Let's find, for CdZnS2 (R3m), the biaxial strain in the (0001) plane at which the volume per atom is 22.152 Å³, allowing 0.040 Å³ either way. The calculations are done with PBE in VASP 6.6.1. Here the choice is fixed in advance: a run is possible at -3, -2, -1 and 0 % and at no other setting.

Our first run is at 0 %, and it returns 23.052 Å³. Here is the reasoning. The value is too high, and stretching a crystal usually gives it more volume. Following that, we pick −2 % and get 22.453 Å³. Put a straight line through the last two results and it crosses the target around −3.0 %. The closest setting on offer is −3 %, which gives 22.153 Å³. So we are within the tolerance of the target and can stop here.